## Search over biaxial strain in the (0001) plane for a chosen mean nearest-neighbour distance of Si11Sn (P3m1)

This entry records a search over biaxial strain in the (0001) plane for Si11Sn (P3m1). The target is a mean nearest-neighbour distance of 2.349 Å, within 0.002 Å, and each run is an r2SCAN calculation in VASP 6.6.1. The available runs cover -2.25, -1.5, -0.75 and 0 % and nothing in between.

I start at 0 % and get 2.378 Å. At this point the value was too high, and it is known that stretching a crystal usually moves its atoms apart. Following that, I tried -1.5 %, which gave 2.359 Å. A straight line through the last two runs reaches the target at about -2.29 %. The nearest setting available is -2.25 %, which gives 2.348 Å. That is within the tolerance, so I ended the search here after three runs.